# Adjusting the share of Pb replaced by Ba to obtain a given entropy at 298 K in PbF2 (fluorite)

To find the share of Pb replaced by Ba for which the entropy at 298 K of PbF2 (fluorite) is 34.54 J/(K·mol of atoms) (within 0.30 J/(K·mol of atoms)), I ran a series of PET-OMAD-S calculations in UPET 0.3.1. Only 0, 25, 75 and 100 % can be used as settings.

At 25 %, the first calculation yields 37.53 J/(K·mol of atoms).

This is above the target, and a single run does not show which way to go, so I made a second run at 75 %. It gives 34.65 J/(K·mol of atoms). This is within the tolerance of the target, so I stopped the search here.